A search among crystals that contain niobium for a wanted value of density

To find a density of 10.99 g/cm³, within 0.40 g/cm³, among 14 crystals that contain niobium, I ran r2SCAN calculations in VASP 6.6.1 for one candidate after another. Each candidate's mean atomic mass, which was available beforehand, is given below.

| candidate | mean atomic mass (u) |
|---|---|
| TaNbW5Mo (R3m) | 161.1 |
| NbW (P4/nmm) | 138.4 |
| TaNbW2C3 (R3m) | 96.8 |
| Nb4W5 (P-3m1) | 143.4 |
| ZrTiNb2Si4 (Pm) | 54.7 |
| NbAlO4 (P2_1/c) | 30.6 |
| ZrNb7N8 (Cmmm) | 53.4 |
| TaNbW2 (P2/m) | 160.4 |
| NbAs (wurtzite) | 83.9 |
| TaNbC2 (Pmmn) | 74.5 |
| YNbZn2O6 (Cc) | 40.9 |
| K2TaNbO6 (Amm2) | 44.8 |
| Hf2TaNbN4 (P-6m2) | 85.9 |
| NbPbO3 (cubic perovskite) | 69.6 |

As a guide, earlier results for crystals that contain niobium suggest that a higher mean atomic mass usually goes with a higher density, and candidates are chosen on that basis. The first candidate is ZrNb7N8, with a calculated density of 8.12 g/cm³. Too low, so Hf2TaNbN4 was next, as its mean atomic mass of 85.9 u is higher. The result was 12.91 g/cm³. A linear estimate from the last two results points to a mean atomic mass near 72.9 u. The closest remaining candidate is TaNbC2, at 74.5 u, which gives 11.03 g/cm³. The target is met by TaNbC2, with 11.03 g/cm³. In total, three runs were needed.